For KAlSiO4 (P31c), at which biaxial strain in the (0001) plane does the density come to 2.606 g/cm³ within 0.009 g/cm³? This is settled by PBEsol calculations in VASP. We can run at -3, -2, -1 and 0 % and at no other settings.

We begin at 0 %, which gives 2.590 g/cm³. Current result too low. Physically, stretching a crystal usually lowers its density. That points towards −1 %, which returns 2.634 g/cm³. Closing this one unmatched. 0 % is the closest result (2.590 g/cm³), but like its neighbour it sits outside the tolerance. Since 2.606 g/cm³ lies between the results for −1 % and 0 %, a straight-line estimate puts it at about −0.4 %.